We need the strain along [001] under uniaxial stress that brings the mean nearest-neighbour distance of MoTeS (Cm) to 2.503 Å, within 0.001 Å. Runs are made with PBE+D3(BJ) in GPAW. We can run at 0, +1.5, +3 and +4.5 % and at no other setting.

First run, at 0 %: 2.499 Å.

It is known that stretching a crystal usually moves its atoms apart. The value is too low, so +1.5 % is the next setting. It gives 2.503 Å. That meets the target of 2.503 Å within the tolerance. No further runs are needed.